### Finding the right number of layers for a target ionisation energy of PtS2 (CdI2 type)

We want to find the number of layers at which PtS2 (CdI2 type) has an ionisation energy of 6.4 eV, to within 0.1 eV. The calculations use PBE+D3(BJ) in GPAW 26.7.0. Keep in mind that the runs are limited to 1, 2, 3 and 5 layers.

Starting at 2 layers, we obtain 5.5 eV. Too low so far. A second run at 3 layers, to learn the direction, gives 5.4 eV. That step went the wrong way, so we try 1 layer, on the other side. It gives 6.4 eV. This is within the tolerance, and no further runs are needed.